Crystals that contain germanium: selection of a crystal with a given band gap

For 13 crystals that contain germanium, the task is to find one whose band gap equals 6.646 eV within 0.200 eV, by calculating the band gap of single candidates in VASP 6.6.1 with TASK. All structures were relaxed beforehand with HSE06, and these geometries were kept for the present calculations. The mean atomic mass of each candidate is already known and is listed below.

```
candidate,structure,mean atomic mass (u)
MgBeGe2P4,I-4,37.81
HfGeN2O,Cc,59.03
Si3Ge3N8,C2,29.59
MgGeS3,R-3,38.62
SiGe5N8,Pm,35.95
SrGeTeO6,P312,42.65
Cu2HgGeS4,I-42m,66.07
MgGeO3,R-3,28.99
Ba2GeO4,I4/mmm,58.76
ZrGeO4,I4_1/a,37.98
BeGeP2,I-42d,35.90
SiGeO4,F-43m,27.45
MgGeSe3,R-3,66.77
```

Earlier results for crystals that contain germanium show that those with a higher mean atomic mass mostly have a smaller band gap. This is used to guide the choice of candidates.

Starting with SiGe5N8, a value of 3.963 eV was obtained. To bring the value up, the next pick had a lower mean atomic mass. It was SiGeO4, whose mean atomic mass was 27.45 u, and the result was 6.735 eV. The target of 6.646 eV is thereby met within the tolerance, and this crystal is identified as the one sought.